## Adjustment of pressure for a prescribed band gap of MgTe (wurtzite)

At which pressure does the band gap of MgTe (wurtzite) reach 3.54 eV, within 0.04 eV? This is determined by calculations with G0W0@LDA in ABINIT. The crystal structures had been relaxed with PBE before these calculations. No settings other than 0, 1.5, 3 and 6 GPa were considered in the calculations.

First, a run at 0 GPa is performed, giving 3.41 eV. The extreme setting used first gave too low a value. Consequently, only the settings on one side were left to be tried, and the run with 3 GPa followed, yielding 3.80 eV. By a linear estimate from the last two runs, the target lies at about 1.0 GPa. The run is made at the nearest available setting, 1.5 GPa, and gives 3.61 eV. Although 3.54 eV is bracketed by the results for 0 GPa and 1.5 GPa, which are neighbouring settings, neither result is close enough to it. No finer setting is available. The best result is 3.61 eV, for 1.5 GPa, and linear interpolation puts the target at about 1.0 GPa.